Search among crystals of space group C2/m that contain sulfur for a target mean nearest-neighbour distance

This memo sets out a search among 12 crystals of space group C2/m that contain sulfur for a mean nearest-neighbour distance of 3.0317 Å within 0.0300 Å, calculating one candidate at a time with PBEsol in VASP. For guidance, the mean atomic mass of each candidate, already known, is tabulated below.

```
candidate,mean atomic mass (u)
Pb5Te4S,157.85
Ga2S3,47.13
AlIn3S4,62.46
Pb6Te2SeS3,139.46
Mg2ZnCdS4,44.33
Cs2PdPt2S4,98.96
Pb4TeSe2S,143.30
CdPbS2,95.93
SnPb5Se3S3,123.98
Ag2SbPS4,62.09
Pb4Te3S,155.46
Cd3Pb9Te6Se4S2,139.48
```

In crystals of space group C2/m that contain sulfur, earlier calculations show the mean nearest-neighbour distance tending to be larger when the mean atomic mass is higher. Candidates are chosen with this in mind. Starting with Cs2PdPt2S4, the mean nearest-neighbour distance comes out at 2.6239 Å. The value falls short of the target. We therefore moved to Pb4Te3S, whose mean atomic mass is higher at 155.46 u, and obtained 3.0782 Å. The straight line through the two latest results meets the target at a mean atomic mass of about 149.68 u. Among the remaining crystals Pb4TeSe2S, with 143.30 u, is closest, and its result is 3.0314 Å. This is the crystal sought, and the search ends after three runs.